A target transverse speed of sound among crystals that contain silicon

Which of 13 crystals that contain silicon has a transverse speed of sound of 4.6 km/s, within 0.1 km/s? The transverse speed of sound is calculated with PET-OMAD-S in UPET, one candidate at a time.

From earlier calculations, the volume per atom is known for every candidate:

```
candidate	structure	volume per atom (Å³)
SiGe2Pb	Cm	25.897
Ti3Si5C8	P-4	11.349
TaSi5Ge6	Pmm2	21.887
Si4Ge3Sn2C3	P3m1	17.322
WMoSi2Ge2	Cmmm	14.099
Si3Ge2Sn	Imm2	22.980
Ta2SiGe	Immm	15.929
SiGe4Sn	I-4m2	24.040
SiO2	rutile	7.864
Zn4SiSn3P8	C2	21.355
NbMoSi4	Cmme	13.841
ZrTi3Si2Ge2	Pm	15.779
HfTi2NbSi4	Pmmm	15.301
```

In earlier results for crystals that contain silicon, volume per atom and transverse speed of sound mostly move in opposite directions. A candidate with a larger volume per atom is therefore expected to have a lower transverse speed of sound. Starting with ZrTi3Si2Ge2 gives 3.8 km/s. Since the value is too low, NbMoSi4 is tried next for its smaller volume per atom of 13.841 Å³. It gives 4.6 km/s. This crystal meets the target of 4.6 km/s, and the search ends after two runs.